The aim of this search is to find the share of S replaced by O at which the mean nearest-neighbour distance of Lu2S3 (R-3c) reaches 2.62 Å, within 0.02 Å. Each setting is checked by a calculation with MACE-MPA-0+D3(BJ) in MACE 0.3.16. The available settings are 0, 16.7, 66.7, 83.3 and 100 %, and runs at any other setting are not possible.

A first calculation at 16.7 % yields 2.44 Å. The value lies below the target. Since one run alone does not reveal the direction, a second run is made at 0 %, which gives 2.62 Å. This result lies within the tolerance around the target of 2.62 Å, so the search stops here after two runs.